**A target Debye temperature among crystals of space group P-4m2 that contain arsenic**

Aim: among 14 crystals of space group P-4m2 that contain arsenic, find one with a Debye temperature of 305.9 K, within 5.0 K. Candidates are calculated one by one with SevenNet-l3i5 in SevenNet. From earlier calculations, the candidates have the following values of volume per atom.

| candidate | volume per atom (Å³) |
|---|---|
| In2AsN | 21.535 |
| GaAlAs2 | 23.796 |
| InTlAs2 | 30.860 |
| AlInAs2 | 26.538 |
| Th2AsPTe2 | 27.027 |
| GaInAs2 | 26.702 |
| TiAlAs2 | 24.325 |
| Al2SbAs | 27.230 |
| In3AgAs2Se2 | 29.340 |
| Al4AsP3 | 21.396 |
| In2AsP | 28.036 |
| Ga2SbAs | 26.604 |
| Sc3AgAs2Se2 | 28.724 |
| Al3AgAs2Se2 | 24.581 |

Earlier results suggest a rule for crystals of space group P-4m2 that contain arsenic. Those with a larger volume per atom mostly show a lower Debye temperature, and the next candidate is picked accordingly. The first candidate is In3AgAs2Se2, with a Debye temperature of 194.4 K. Too low. The next candidate should have a smaller volume per atom, so Al3AgAs2Se2 (24.581 Å³) is tried. It gives 219.2 K. That is too low, so next comes a crystal with a smaller volume per atom: Al4AsP3, at 21.396 Å³. It gives 457.6 K. Joining the last two points with a straight line gives a volume per atom near 23.423 Å³. GaAlAs2, with 23.796 Å³, is nearest among the rest and gives 302.7 K. Having found the crystal that meets the target, the search stops after four runs.